The question addressed here is which of 13 crystals of three elements has a band gap of 0.489 eV, within 0.090 eV. The band gap is calculated for one candidate at a time with PBE+D3 in SIESTA. The crystal structures used in these calculations had previously been relaxed with PBE. For all candidates, the mean atomic mass is available beforehand and appears in the table that follows.

```
candidate	mean atomic mass (u)
Zn5CdO6 (P3m1)	44.61
Al2InN3 (P3m1)	35.13
ZnGeP2 (I-42d)	49.99
Mg4CdO5 (Immm)	28.96
Ga3In4P7 (R3m)	63.23
AlInO3 (Cc)	37.96
MgZn2O3 (P6_3mc)	33.84
Ga3In4As7 (R3m)	85.21
Ga3In4Sb7 (R3m)	108.63
Al5InP6 (P31m)	36.30
AlInAs2 (R3m)	72.91
LuAl3O6 (R3)	35.19
In5Sb2As3 (C2)	104.24
```

For crystals of three elements, the band gap has been found in most cases to decrease as the mean atomic mass increases, which informs the selection of the next candidate. For AlInO3, the first candidate, the band gap is found to be 2.202 eV. The value lies above the target. The next candidate is therefore Ga3In4P7, with a higher mean atomic mass of 63.23 u, and its calculation yields 0.615 eV. According to a straight line through the two most recent results, the target corresponds to a mean atomic mass of about 65.24 u. The candidate closest to this value is AlInAs2, with 72.91 u, and it produces 0.486 eV. This crystal is therefore the one sought, and the search concludes.